Which of the crystals of space group P3m1 has the wanted lattice parameter a

The aim is to find, among 11 crystals of space group P3m1, one with a lattice parameter a of 4.245 Å, within a tolerance of 0.020 Å. The calculations use PET-MAD-S 1.6+D3(BJ) in UPET and are done one candidate at a time.

The following table lists the known mean atomic mass of each candidate.

\begin{tabular}{lr}
\hline
candidate & mean atomic mass (u) \\
\hline
ZrSnSe3S & 79.8 \\
Ga2InN3 & 49.4 \\
Ga3InAs4 & 78.0 \\
Ga7InAs8 & 75.1 \\
AlCuTe2 & 86.4 \\
Zn4Hg4Te5S3 & 112.4 \\
Ga2InAs3 & 79.8 \\
Zr3TiSe4S4 & 63.8 \\
Ga2InP3 & 57.9 \\
HgCdTe2 & 142.1 \\
HfSeS & 96.5 \\
\hline
\end{tabular}

Earlier results for crystals of space group P3m1 show that those with a higher mean atomic mass mostly have a larger lattice parameter a. This guides the choice of the next candidate.

The first candidate is ZrSnSe3S, whose lattice parameter a comes out at 3.783 Å.

The value lies below the target. The next candidate, Zn4Hg4Te5S3, has a higher mean atomic mass of 112.4 u and yields 4.250 Å.

This crystal meets the target of 4.245 Å, and the search stops after two runs.